Calculations with PBE in VASP are used to find at which biaxial strain in the (10-10) plane the density of Ga5SbAs4 (R3m) comes to 5.148 g/cm³, within 0.010 g/cm³. The choice of setting is limited to -3, -2, -1 and 0 %.

The search begins at 0 %, which gives 5.118 g/cm³. The last result is too low, and stretching a crystal usually lowers its density. The next setting is -2 %. It yields 5.263 g/cm³. Next is -1 %, which lies between -2 % and 0 %, where the target is bracketed. It gives 5.190 g/cm³. The target of 5.148 g/cm³ lies between the results for -1 % and 0 %, which are neighbouring settings. Neither result is within the tolerance. The closest is 0 %, with 5.118 g/cm³. A straight line between the two results reaches the target at about -0.4 %.